# Which biaxial strain in the (10-10) plane gives In2SbAs (R3m) the strain normal to the plane we want

The task is to find the biaxial strain in the (10-10) plane at which In2SbAs (R3m) has a strain normal to the plane of -1.924 %, within 0.200 %. I use CHGNet 0.3.0 calculations in the chgnet package for it. The available runs cover -1, -0.5, +0.5 and +1 %, with nothing in between.

I start at -1 % and get 1.941 %.

The value so far is too high. Since a crystal that is stretched in a plane usually gets thinner across it, I move to -0.5 %, which gives 0.945 %.

The linear estimate from the last two runs puts the target at about +0.94 %. At +1 %, the closest setting I can use, the value is -2.010 %.

That is within the tolerance, and the search stops here.